## Dependence of the density of BaS (rock salt) on pressure

The question is which pressure brings the density of BaS (rock salt) to 4.35 g/cm³, within 0.01 g/cm³. It is answered by revTPSS calculations carried out with VASP. Runs are available at 0, 1, 2 and 3 GPa and at no intermediate or further settings.

Starting at 0 GPa, the calculated value is 4.26 g/cm³. Because pressure raises the density, a value that is too low indicates which side to search. The next setting was 1 GPa, and the result was 4.36 g/cm³. This meets the target within the tolerance. The search stops here, with two runs made in total. By interpolation between the runs, the value 4.35 g/cm³ corresponds to about 0.90 GPa.